For 11 crystals of space group Imm2 that contain nitrogen, the minimum direct gap is computed candidate by candidate with PBEsol in Quantum ESPRESSO until one reaches 0.67 eV within 0.07 eV. Earlier calculations give the volume per atom of each candidate:

```
candidate  volume per atom (Å³)
AlGa2N3                    11.1
AlIn2N3                    13.6
YScGaN3                    11.8
Al2GaP2N                   16.7
YScInN3                    12.7
AlB2N3                      7.2
LiNO2                      10.1
YScBN3                     11.6
YScAlN3                    11.4
ScAlGaN3                    9.7
Al2In3N5                   13.2
```

Candidates are ordered using a trend found earlier for crystals of space group Imm2 that contain nitrogen, in which a larger volume per atom mostly goes with a smaller minimum direct gap. Initial candidate: AlB2N3, with 3.13 eV. This is above the target, so the next candidate has a larger volume per atom: AlIn2N3, with a volume per atom of 13.6 Å³. It gives 0.51 eV. From a linear fit to the last two results, the target corresponds to a volume per atom near 13.2 Å³. Al2In3N5, at 13.2 Å³, is calculated next: 0.68 eV. This crystal is therefore identified as the one sought, and no further candidates are examined.